Using the unnamed code with r2SCAN, we calculate the maximum zone-centre phonon frequency without LO shift of 13 crystals of four elements one at a time until one comes within 20 cm⁻¹ of 444 cm⁻¹. From earlier calculations, we have the following values of volume per atom for the candidates.

| candidate | structure | volume per atom (Å³) |
|---|---|---|
| Mg2ZnHg3O6 | C2/m | 13.4 |
| Gd4BiSbN4 | P4/mmm | 21.7 |
| MgAg2GeSe4 | I-4 | 25.8 |
| Zr2HfCN2 | I4/mmm | 12.2 |
| Al4GaAs4P | R3m | 22.4 |
| Mg2TiGeO6 | C2/m | 9.4 |
| Zn3HgTe2Se2 | P3m1 | 27.2 |
| MgCdHg3Te5 | Imm2 | 35.1 |
| Sr2ZnWO6 | I4/m | 12.5 |
| K2NaAlF6 | Fm-3m | 13.2 |
| ZrNbCN | I4_1md | 11.8 |
| SiGe2SnO8 | Pmmm | 9.7 |
| AlGa3Bi2As2 | Cmm2 | 27.2 |

Earlier work on crystals of four elements suggests a helpful rule for them: where the volume per atom is larger, the maximum zone-centre phonon frequency without LO shift is mostly lower. This guides the choice. First up is Mg2TiGeO6, which gives 730 cm⁻¹. With the result above the target, we try Gd4BiSbN4, whose volume per atom of 21.7 Å³ is larger. Its result is 526 cm⁻¹. That is too high, so we turn to a crystal with a larger volume per atom: MgAg2GeSe4, whose volume per atom is 25.8 Å³. It gives 279 cm⁻¹. A straight line through the last two results puts the target at a volume per atom of about 23.1 Å³. Of the remaining candidates, Al4GaAs4P (22.4 Å³) comes closest, and it gives 441 cm⁻¹. So this crystal is the one sought, found in four runs.